### Density of states near the Fermi level of YCo4Ni (P-6m2) as a function of shear strain between [11-20] and [0001]

The aim was to find the shear strain between [11-20] and [0001] for which the density of states near the Fermi level of YCo4Ni (P-6m2) equals 1.343 states/eV per atom within 0.009 states/eV per atom. All runs used PBE in VASP. Calculations are available only at the following settings: 0, +2.25, +4.5 and +6.75 %.

An initial calculation at 0 % yields 1.406 states/eV per atom. Since the initial calculation was performed at the extreme setting and already exceeded the target, the search could continue in one direction only. The setting +4.5 % was examined next and yielded 1.360 states/eV per atom. The straight line through the last two points meets the target at roughly +6.2 %. We therefore ran +6.75 %, the nearest available setting, and obtained 1.316 states/eV per atom. Although the target of 1.343 states/eV per atom is bracketed by the results at the adjacent settings +4.5 % and +6.75 %, neither result lies within the tolerance. Of the two, +4.5 % comes closest, giving 1.360 states/eV per atom. Interpolating linearly between them places the target near +5.4 %.